**K3Sb (Fm-3m): finding the pressure that gives a chosen minimum direct gap**

The question here is at which pressure the minimum direct gap of K3Sb (Fm-3m) reaches 1.61 eV, within 0.02 eV. We answer it with HSEsol calculations in VASP. These calculations start from structures that had previously been relaxed with PBEsol. We were able to run the calculations at 0, 0.5, 1 and 1.5 GPa, and at no other settings.

Starting at 1.5 GPa, we obtain 1.88 eV. Since the value from the first run is too high and that run already used the end of the range, every remaining candidate lies on one side. The next candidate, 0.5 GPa, gives 1.61 eV. This is within the tolerance of the target, so the search ends here.